The goal is the pressure at which Ni2CuSn (F-43m) has a change in volume per atom of −2.4 %, to within 0.1 %. Runs use PBEsol in Quantum ESPRESSO. The calculations can be run at 1.5, 3, 4.5 and 6 GPa and at no other settings.

The search begins at 6 GPa, with a result of −3.2 %. Since the first run already sat at the end of the range and fell short of the target, only settings on one side are left. Next is 3 GPa: −1.7 %. A straight line through the last two runs reaches the target at about 4.4 GPa. The nearest available setting is 4.5 GPa, which gives −2.5 %. The result lies within the tolerance, and the search ends after three runs.